For SiSn3O8 (P2/m), the pressure is sought at which the mean nearest-neighbour distance comes to 1.919 Å, within 0.002 Å. Each run is a calculation with r2SCAN in VASP. The set of settings at which calculations were possible is limited to 0, 5, 10 and 20 GPa.

A first run is made at 0 GPa, giving 1.939 Å.
The search has so far produced a value that is too high. As pressure usually brings the atoms closer together, the next run is made at 5 GPa, which returns 1.928 Å.
A linear estimate from the last two runs places the target near 9.1 GPa. The closest setting that can be used is 10 GPa, and there the value is 1.919 Å.
This value meets the target of 1.919 Å within the tolerance, so no further runs are required.